A crystal with the target density of states near the Fermi level among crystals that contain gold

This section describes how I searched 10 crystals that contain gold for a density of states near the Fermi level of 0.18 states/eV per atom (within 0.01 states/eV per atom), computing the density of states near the Fermi level for each candidate in turn with PW91 in PySCF. All calculations used structures that had previously been relaxed with PBEsol. Each candidate's mean atomic mass is known in advance, as shown in the table below.

| candidate | structure | mean atomic mass (u) |
|---|---|---|
| Gd2AuBi4 | P-4m2 | 192 |
| In2Au | antifluorite | 142 |
| AuRuGe2 | Pmn2_1 | 111 |
| AuC6 | P6/mmm | 38 |
| Cu3Au | Cu3Au type | 97 |
| Gd2AuAs4 | P-4m2 | 116 |
| Gd2AuSb4 | P-4m2 | 143 |
| Gd2AuSn4 | P-4m2 | 141 |
| Au5Sn | R32 | 184 |
| LiAu | CsCl type | 102 |

Earlier results for crystals that contain gold show that those with a higher mean atomic mass mostly have a higher density of states near the Fermi level. I used this to guide the choice of the next candidate.

Starting with LiAu, I obtain 0.24 states/eV per atom. To bring the result down, I turned to Cu3Au, which has a lower mean atomic mass of 97 u. Its result is 0.29 states/eV per atom. Against the rule of thumb, Cu3Au moved the result away from the target. The mean atomic mass evidently does not determine the outcome alone, and the search continued. To bring the result down, I turned to AuC6, which has a lower mean atomic mass of 38 u. Its result is 0.18 states/eV per atom. That is within the tolerance of the target, and I stopped the search at this crystal.